# Crystals that contain nitrogen: selection by density

Candidates are drawn from 10 crystals that contain nitrogen, and for each in turn the density is calculated with PBE in VASP 6.6.1. The aim is a value of 7.31 g/cm³, within 0.20 g/cm³.

The known mean atomic masses of the candidates are as follows.

\begin{tabular}{lr}
\hline
candidate & mean atomic mass (u) \\
\hline
Ta5NbN3 (Cm) & 115.5 \\
YIn2N3 (Immm) & 60.1 \\
HfSiN2O (P2\_1) & 50.1 \\
Sc2CuSnN4 (P-6m2) & 41.0 \\
LaIn2N3 (P-3m1) & 68.4 \\
TaNbCN (Cm) & 75.0 \\
Al2BN3 (Immm) & 17.8 \\
Mn2Fe2N (Cmmm) & 47.1 \\
Zr3Ge3N8 (Imm2) & 43.1 \\
Nb3Al3N8 (R-3m) & 33.7 \\
\hline
\end{tabular}

In earlier results for crystals that contain nitrogen, those with a higher mean atomic mass have mostly shown a higher density. The search makes use of this. The search begins with LaIn2N3, which gives 7.67 g/cm³. The value lies above the target, so YIn2N3, whose mean atomic mass of 60.1 u is lower, is calculated next, giving 7.31 g/cm³. With the target of 7.31 g/cm³ met within the tolerance, the search ends here, after two runs, with this crystal.